## Finding a crystal with a given band gap among crystals that contain sulfur

We seek, among 14 crystals that contain sulfur, a crystal with a band gap of 2.401 eV. A deviation of 0.080 eV is accepted. Each candidate is calculated separately with HSE06, using VASP. Before these calculations, all structures were relaxed with PBEsol. We already know the mean atomic mass of all candidates. It is listed below.

```
candidate	structure	mean atomic mass (u)
Zn2CdHgS4	P3m1	72
Y2CdS4	spinel	60
Hg7Se2S5	I-4m2	123
Cs2TiAg2S4	P4_2/mcm	73
Cd4TeSe2S	P3m1	96
InCuSeS	Cc	72
Cd5Te2Se2S	R3m	101
SnPb4S5	I4/mmm	111
ZnSiCS	P3m1	34
CsK3Se5S	P1	68
Li3VTe3S	R3m	61
AlIn3S4	Pm	62
Be5SeS4	I-4m2	25
Zn10TeSe8S	Cm	72
```

Earlier results for crystals that contain sulfur show a pattern. Those with a higher mean atomic mass mostly have a smaller band gap. This guides the choice of candidates. First, CsK3Se5S is calculated. Its band gap is 1.683 eV. The result lies below the target. We therefore turn to a crystal with a lower mean atomic mass: Y2CdS4, at 60 u. Its value is 2.103 eV. This is too low. The next candidate should have a lower mean atomic mass. We take ZnSiCS, with a mean atomic mass of 34 u. It gives 2.350 eV. This crystal meets the requirement, and the search ends.